The question was which of 10 crystals of two elements came to a shear modulus of 71 GPa, within 3 GPa. Candidates were calculated one after the other with r2SCAN+rVV10 in the unnamed code. Known from previous calculations, the volume per atom of the candidates was as follows.

```
candidate	structure	volume per atom (Å³)
Bi5Sb3	R3m	33.888
ZnO	wurtzite	11.704
ZnCl2	R-3m	20.951
PbBr2	P3m1	35.122
Y2O3	Pbcn	13.986
HgSe	zinc blende	29.013
ZrC	NiAs type	12.972
FeCo3	Cu3Au type	10.945
CdI2	P3m1	35.894
PbS	rock salt	26.217
```

Earlier results for crystals of two elements showed that those with a larger volume per atom mostly had a lower shear modulus. This guided the choice of candidates. Started with HgSe, which gave 13 GPa. Result too low. Moved to a smaller volume per atom with Y2O3 (13.986 Å³): 72 GPa. The value fell within the tolerance, so the search ended with this crystal.